The Fermi velocity of LuGa3 (Cu3Au type) as a function of strain along [111] under uniaxial stress, and where it meets the target

For LuGa3 (Cu3Au type), we look for the strain along [111] under uniaxial stress that brings the Fermi velocity to 7.950 ×10⁵ m/s, allowing a tolerance of 0.020 ×10⁵ m/s. Each run is a calculation with WC in FLEUR MaX-R8.1. The crystal structures were relaxed beforehand with PBE. We should keep in mind that runs can only be made at the following settings: 0, +1.5, +3 and +4.5 %.

Starting at 0 %, we find 8.031 ×10⁵ m/s.

With the first run at one end of the range and its value too high, there is only one direction left to search. +3 % comes next and yields 7.782 ×10⁵ m/s.

Treating the last two runs as lying on a straight line, the target falls at about +1.0 %. At +1.5 %, the nearest available setting, we find 7.950 ×10⁵ m/s.

That meets the tolerance, and we can stop after three runs.